In this example we have 11 crystals of the CdI2 type and want to find one whose formation energy is -0.24 eV/atom, within 0.02 eV/atom. The formation energy is calculated for one candidate at a time, using PBEsol in VASP 6.6.1.

For each candidate we also know the volume per atom from previous calculations. These values are collected in the following table.

\begin{tabular}{lr}
\hline
candidate & volume per atom (Å³) \\
\hline
EuGe2 & 22.339 \\
W2C & 12.377 \\
WMo2 & 15.487 \\
In2Cu & 20.063 \\
Co2Ru & 11.480 \\
AuPd2 & 15.353 \\
Ni2Pd & 11.995 \\
Fe2Ni & 11.008 \\
NiSi2 & 12.402 \\
CoTe2 & 21.516 \\
BaSi2 & 24.437 \\
\hline
\end{tabular}

To choose among the candidates, we rely on earlier results for crystals of the CdI2 type. In those, a larger volume per atom has mostly been accompanied by a lower formation energy.

The first candidate is BaSi2, and the calculation gives a formation energy of -0.44 eV/atom. That falls short of the target, so we move to a smaller volume per atom and calculate In2Cu (20.063 Å³). The result is 0.10 eV/atom. From a linear estimate based on the last two results, the target lies at a volume per atom of about 22.817 Å³. Among those left, EuGe2 is nearest (22.339 Å³) and gives -0.62 eV/atom. Estimate by straight line: volume per atom ≈ 21.138 Å³. Next CoTe2 (21.516 Å³): -0.25 eV/atom. This crystal therefore meets the target of -0.24 eV/atom within the tolerance, and the search stops after four runs.